### Crystals of space group Fmmm screened for a target volume per atom

We search 10 crystals of space group Fmmm for one whose volume per atom equals 15.6 Å³ within 0.2 Å³. Each candidate requires a calculation with EAM, carried out in LAMMPS 22 Jul 2025.

The table below lists the candidates together with their mean atomic mass, which is already known.

```
candidate	mean atomic mass (u)
WMo6	109
TiW2	139
FeCo7	59
Ta2WMo2	148
TiMo2	80
TaMo2	124
Fe3Ni2	57
NiW4	159
Fe2Co3Pd3	76
TaW6	183
```

Earlier results for crystals of space group Fmmm show that those with a higher mean atomic mass mostly have a larger volume per atom. This guides the choice of the next candidate. The calculation for TaMo2, the first candidate, yields 16.3 Å³. Too high. We move to a lower mean atomic mass and take WMo6, whose mean atomic mass is 109 u. The result is 15.7 Å³. WMo6 meets the target with 15.7 Å³.